The aim is to find the pressure that gives InAs (zinc blende) a density of 5.52 g/cm³, within 0.03 g/cm³. This is worked out with a series of calculations using r2SCAN in the unnamed plane-wave code. Runs are possible at -2, 0, 0.9, 9 and 30 GPa, and at no other settings.

To begin with, a run at −2 GPa gives 5.32 g/cm³. With the current value too low, we can use a simple physical fact. Pressure raises the density. Following this, the search moves to 0 GPa and obtains 5.53 g/cm³. That is within the tolerance, so the search ends here after two runs. Interpolated between the runs, the precise point for 5.52 g/cm³ lies near −0.095 GPa.